### Dependence of the density of GaAlN2 (P-4m2) on biaxial strain in the (001) plane

At what biaxial strain in the (001) plane does the density of GaAlN2 (P-4m2) reach 4.693 g/cm³ within 0.004 g/cm³? Runs with PBEsol in Quantum ESPRESSO settle this. Calculations are available only at -1, -0.5, 0, +0.5 and +1 %, so the answer must be chosen from these settings.

In the first run, at +0.5 %, the value obtained is 4.717 g/cm³.

The value so far is too high. Since stretching a crystal usually lowers its density, the next run uses +1 %, which gives 4.695 g/cm³.

The target of 4.693 g/cm³ is thereby reached within the tolerance, after two runs in total.